**Locating the biaxial strain in the (001) plane at which FeNi (P4/mmm) attains a target volume per atom**

For FeNi (P4/mmm), the biaxial strain in the (001) plane required for a volume per atom of 10.72 Å³ within 0.02 Å³ is located by successive PBEsol runs in GPAW 26.7.0. Calculations are available only at the following settings: -1.5, -0.75, 0, +0.75 and +1.5 %.

The first run, at +1.5 %, gives 11.05 Å³. The result so far is too high. Given that stretching a crystal usually gives it more volume, +0.75 % is chosen next and yields 10.97 Å³. A straight line through the last two runs reaches the target at about -1.59 %. The nearest available setting, -1.5 %, gives 10.72 Å³. As this is within tolerance of the target value, no further runs are needed.